# Finding the biaxial strain in its plane at which NiSe (single layer) has a given density of states near the Fermi level

The task is to find the biaxial strain in its plane at which NiSe (single layer) has a density of states near the Fermi level of 1.23 states/eV per atom. A deviation of 0.01 states/eV per atom is allowed. Each run is a calculation with PBEsol, done in VASP. The allowed settings are 0, +1, +2 and +4 %. We cannot run a calculation at any other setting.

First, a run at 0 %. This gives 1.28 states/eV per atom.

Since the first run sits at the end of the range and gives a value that is too high, only one direction is open. We try +1 %. This gives 1.23 states/eV per atom. This meets the target of 1.23 states/eV per atom within the tolerance. The search took two runs.